The question addressed is at which pressure the lattice parameter c of Li2TaSbO6 (P4/m) comes to 3.924 Å, within 0.003 Å. It is answered with PBE calculations in Quantum ESPRESSO 7.5. Runs are restricted to 0, 3, 6 and 12 GPa.

The first run, at 0 GPa, gives 3.945 Å. The value obtained so far is too high. Since pressure usually shortens the lattice parameters, 6 GPa was run next, and 3.908 Å was obtained.

A straight-line estimate through the last two points gives about 3.4 GPa. The nearest available setting is 3 GPa, and it yields 3.926 Å. The result is close enough to 3.924 Å, so the search is ended. In total, three runs were made.